**The lattice parameter c of MgCdHg2Te4 (Pmm2) as a function of share of Hg replaced by Zn**

The question addressed is which share of Hg replaced by Zn brings the lattice parameter c of MgCdHg2Te4 (Pmm2) to 6.464 Å, within 0.007 Å. Answers are obtained from r2SCAN calculations carried out in VASP. Within this study, a crystal can be evaluated at 0, 25, 50, 75 and 100 % only.

The first run, at 50 %, gives 6.412 Å. This is below the target, and a single run does not show in which direction to move. A second run is therefore made at 75 %, giving 6.393 Å. Since the last change led away from the target, 25 %, on the other side, is tried next and gives 6.466 Å. This is within the tolerance around the target, and no further runs are needed. The search required three runs in total.